# Worked example: the pressure at which SrZrO3 (cubic perovskite) reaches a given maximum zone-centre phonon frequency without LO shift

For SrZrO3 (cubic perovskite) we seek the pressure that brings its maximum zone-centre phonon frequency without LO shift to 584.1 cm⁻¹, allowing a tolerance of 3.0 cm⁻¹. The calculations are run with PET-MAD-S 1.6 in UPET 0.3.1. It should be borne in mind that the computations are limited to 0, 1.5, 3 and 6 GPa.

The opening run is made at 0 GPa, and it returns 556.8 cm⁻¹. With the first run made at a limit of the range and its value too low, settings on only one side are left for consideration. 1.5 GPa is selected next. The result is 570.2 cm⁻¹.

A straight line through the last two runs reaches the target at about 3.1 GPa. The nearest available setting is 3 GPa, which gives 583.3 cm⁻¹. That result is close enough to the target of 584.1 cm⁻¹, and the search ends after three runs.